The question is which of 16 crystals that contain calcium has a band gap of 1.937 eV, within 0.200 eV. The band gap is calculated with LAK in VASP, one candidate at a time. The crystal structures had been relaxed with PBEsol before these calculations. The candidates and their known mean atomic masses are as follows.

```
candidate,structure,mean atomic mass (u)
CaMnZn,P4/nmm,53
CaMoSnO6,P312,39
BaCaBr2F2,R3m,63
Ca2HfNbO6,P4/mmm,45
SrCaIr3O8,R3m,64
CaCrO4,I4_1/amd,26
Ca2AgGe,Amm2,65
Ca5Te4O,I4/mmm,73
Ca2TiSnO6,P4/mmm,34
Ca2HgSb,Heusler,101
CaH2,Pnma,14
Ca2AsI,R-3m,70
CaCd2Sb2,P-3m1,102
BaCaHf2O6,Pm,63
CaLi2GeO4,I-42m,24
CaHfTiSnO6,F-43m,48
```

Earlier results for crystals that contain calcium show that those with a higher mean atomic mass mostly have a smaller band gap. I used this to choose the candidates. CaCd2Sb2 comes first. The calculation gives 0.721 eV. That is too low, so the next candidate has a lower mean atomic mass: Ca5Te4O, at 73 u. It gives 1.589 eV. Since the value is too low, the next choice is Ca2AsI, whose mean atomic mass is lower at 70 u. The result is 1.967 eV. This is the crystal in question. The search is finished after three runs.